Which of 11 films with (10-10) faces that contain silicon has an ionisation energy of 4.7 eV, to within 0.1 eV? I answer it with PBE in VASP, one candidate after another.

The table below lists the band gap of each candidate from earlier calculations.

```
candidate          crystal structure              film  band gap (eV)
Si5PbC6(10-10)                  P31m             9.6 Å           1.51
SiO2(10-10)                      R32             9.3 Å           3.77
HfSiC2(10-10)                 P6_3mc             8.8 Å           0.52
SiC(10-10)                  wurtzite  21.4 Å, H-capped           2.45
SiGe(10-10)                 wurtzite   3.4 Å, H-capped           1.61
Zn3Si2GeN6(10-10)               P31m             9.4 Å           0.70
Si(10-10)                   P6_3/mmc   6.7 Å, H-capped           1.08
TiSiC2(10-10)                 P6_3mc            13.8 Å           0.32
HfSiO4(10-10)                 P6_3mc             5.1 Å           4.53
Si3Sn(10-10)                   P-3m1  14.0 Å, H-capped           0.19
Si5SnC6(10-10)                  P31m             4.8 Å           0.23
```

I let earlier results for films with (10-10) faces that contain silicon guide the choice. In those, the ionisation energy is mostly higher where the band gap is larger.

First comes Si5PbC6(10-10). Its ionisation energy is 5.8 eV. The value is too high. Next is TiSiC2(10-10), with a smaller band gap of 0.32 eV, and it gives 3.3 eV. Going by a straight line through the last two results, the target lies near a band gap of 0.99 eV. The closest remaining candidate is Si(10-10), at 1.08 eV, which gives 4.7 eV. This meets the target 4.7 eV within the tolerance, and the search ends with this crystal.